Question: which biaxial strain in the (001) plane brings the band gap of CsF (rock salt) to 7.077 eV, within 0.020 eV? We use HSE06@PBE calculations in GPAW to find out. We did not relax the structures with the same method. The relaxation was done before, with PBEsol. Only the settings 0, +1.5, +3 and +4.5 % can be used for the runs.

The search starts at +1.5 %, with a result of 7.357 eV. This is too high. One run does not show which way to go. So we make a second run at +3 %. It gives 7.215 eV. A linear estimate from the last two runs gives about +4.5 %. The nearest setting available is +4.5 %. There we get 7.079 eV. This is within the tolerance, so the search ends.